**Searching crystals that contain magnesium for a given volume per atom**

The goal: among 10 crystals that contain magnesium, find a volume per atom of 14.401 Å³. Within 0.800 Å³ is fine. The volume per atom comes from PET-MAD-S 1.6, run in UPET, candidate by candidate. Here's the mean atomic mass of each candidate. That part is known already.

| candidate | structure | mean atomic mass (u) |
|---|---|---|
| MgCdHg2Te4 | Pmm2 | 131.04 |
| MgZn2Te3 | P-4m2 | 89.64 |
| MgSnO2 | P4/nmm | 43.75 |
| MgCd2O3 | P-3m1 | 49.52 |
| MgSiSb2 | R-3m | 73.98 |
| MgSnPbSe3 | P3m1 | 97.85 |
| LiMg7 | Im-3m | 22.13 |
| Mg3Zn3Se5S | Cm | 58.00 |
| SrMg | CsCl type | 55.96 |
| BaMgI2F2 | Cm | 75.57 |

In crystals that contain magnesium, earlier results link the two. A higher mean atomic mass mostly means a larger volume per atom. We let that steer the choice.

Start with MgZn2Te3. It comes out at 30.142 Å³. That's above the target. We go for a lower mean atomic mass: MgSnO2, with 43.75 u. Result: 14.891 Å³. That matches 14.401 Å³. This is the one. It took two runs.